# Screening of crystals of space group P6/mmm for a chosen formation energy

Calculations with LDA (unnamed code) were run on one candidate after the other to find which of 9 crystals of space group P6/mmm has a formation energy of -0.21 eV/atom, with a tolerance of 0.03 eV/atom. Each candidate's volume per atom has been obtained in earlier calculations. The values are summarised in the following table.

| candidate | volume per atom (Å³) |
|---|---|
| ThCd2 | 23.60 |
| ThCu2 | 18.02 |
| ThNi2 | 17.11 |
| CuC6 | 8.35 |
| NiC6 | 7.92 |
| PdC6 | 9.16 |
| ThAu2 | 21.46 |
| CeZn2 | 18.38 |
| LaZn2 | 20.69 |

The choice of candidates was guided by earlier results for crystals of space group P6/mmm, in which those with a larger volume per atom mostly show a lower formation energy.

Calculation starts with CuC6, which gives 0.44 eV/atom.

Too high. A crystal with a larger volume per atom is chosen, ThCu2 (18.02 Å³), and gives -0.17 eV/atom.

A straight line through the last two results puts the target at a volume per atom of about 18.65 Å³. Of the remaining candidates, CeZn2 comes nearest (18.38 Å³) and gives -0.23 eV/atom.

Because this result lies within the tolerance, this crystal is the one sought, identified after three runs.